For Ca2TaBiO6 (P2_1/c), we are looking for the pressure that gives a volume per atom of 13.3 Å³ within 0.1 Å³. Each run is a SevenNet-l3i5 calculation in SevenNet 0.13.0. Only 0, 4, 8 and 16 GPa are open to us as settings for the runs.

First up is the run at 16 GPa, which gives 12.6 Å³.

So far the result is too low. Since pressure lowers the volume per atom, we moved to 8 GPa next, and that gave 13.3 Å³.

With that inside the tolerance, we can stop. The search used two runs altogether.